We calculate the Young's modulus of 11 crystals of space group Pm that contain sulfur one by one with MACE-MPA-0 in MACE 0.3.16 until one reaches 42.6 GPa within 1.0 GPa. The candidates and their formation energies, known from earlier calculations, appear in the table.

| candidate | formation energy (eV/atom) |
|---|---|
| Al4Te2SeS | −0.503 |
| La8Se3S3N4 | −1.928 |
| Rb2Y2S3O | −2.046 |
| MgHg3S4 | −0.450 |
| Nb3V3S8 | −1.018 |
| Mg4TeSe2S | −1.183 |
| Ca4ZrHf3S12 | −1.752 |
| Ca4Se3SO12 | −2.097 |
| Ga4Te2SeS | −0.411 |
| Mg2ZnCdS4 | −1.068 |
| Y2Tl2S3O | −1.752 |

For crystals of space group Pm that contain sulfur, earlier results show that the Young's modulus mostly falls as the formation energy rises, with a higher formation energy giving a lower Young's modulus. This steers the search.

Our first calculation, for Ca4Se3SO12, yields a Young's modulus of 73.8 GPa. Too high. We therefore turn to Mg4TeSe2S, whose formation energy is higher at −1.183 eV/atom, and obtain 43.0 GPa. With this result the crystal matches 42.6 GPa, and the search stops after two runs.